**A search of crystals that contain gallium for a prescribed minimum direct gap**

Calculations with r2SCAN in VASP 6.6.1 are used to find, among 8 crystals that contain gallium, one with a minimum direct gap of 1.10 eV within 0.20 eV. Each calculation treats a single candidate.

The following table lists the candidates together with their volume per atom, taken from earlier calculations.

| candidate | volume per atom (Å³) |
|---|---|
| Y3ScGa2N6 (Pmmm) | 12.76 |
| GaIn5N6 (P31m) | 14.85 |
| GaInS2 (I222) | 23.46 |
| KGaO2 (R-3m) | 12.14 |
| Ga2GeS (I-42d) | 22.07 |
| GaHO2 (Pnnm) | 7.71 |
| Y2Ga3N5 (Immm) | 11.75 |
| GaIn3Te2Se2 (F222) | 29.98 |

In earlier results for crystals that contain gallium, the volume per atom and the minimum direct gap mostly move in opposite directions, a larger volume per atom corresponding to a smaller minimum direct gap. This trend directs the search.

The search begins with KGaO2. Its minimum direct gap is 4.14 eV. The result exceeds the target. The next candidate is therefore Ga2GeS, whose volume per atom is larger at 22.07 Å³. Its result is 1.15 eV. At 1.15 eV, the value for Ga2GeS lies within the tolerance, which concludes the search after two runs.